The question was which of these 8 crystals of the NiAs type has a Fermi velocity of 10.218 ×10⁵ m/s, give or take 0.200 ×10⁵ m/s. I ran the candidates one by one with optB86b-vdW in VASP 6.6.1. From earlier calculations, the candidates have the following volumes per atom.

| candidate | volume per atom (Å³) |
|---|---|
| SiGe | 18.143 |
| TiAs | 17.533 |
| NiSn | 17.161 |
| TaSi | 15.912 |
| InS | 22.573 |
| WN | 10.106 |
| AuSn | 23.167 |
| SiSn | 22.619 |

The choice follows a trend seen for crystals of the NiAs type: where the volume per atom is larger, the Fermi velocity is mostly higher too.

NiSn came first, with a result of 6.761 ×10⁵ m/s. Too low. Next was InS, with a larger volume per atom of 22.573 Å³. The result was 7.103 ×10⁵ m/s. The result was below the target. So I went to a larger volume per atom and chose AuSn (23.167 Å³). That gave 11.398 ×10⁵ m/s. The value was too high, so the next candidate needed a smaller volume per atom. SiSn has 22.619 Å³. Its result was 10.308 ×10⁵ m/s. SiSn comes out at 10.308 ×10⁵ m/s, which meets the target. That took four runs.